Calculations (TPSS, VASP) are used to find at which shear strain between [0001] and [11-20] the mean nearest-neighbour distance of BeO (wurtzite) equals 1.6444 Å, to within 0.0004 Å. No settings other than 0, +1.12, +2.25 and +3.38 % can be run.

Starting at 0 %, a value of 1.6531 Å is found. The first run was made at an end of the available range and gave a value that was too high, so only settings on one side remain. +2.25 % was run next and gave 1.6473 Å. The last two runs, joined by a straight line, put the target near +3.4 %. At +3.38 %, the nearest available setting, 1.6446 Å is obtained. This meets the target of 1.6444 Å within the tolerance. No further runs were made.

All runs described above are listed below in the order in which they were carried out.

```
strain (%)  mean nearest-neighbour distance (Å)
0                                        1.6531
2.25                                     1.6473
3.38                                     1.6446
```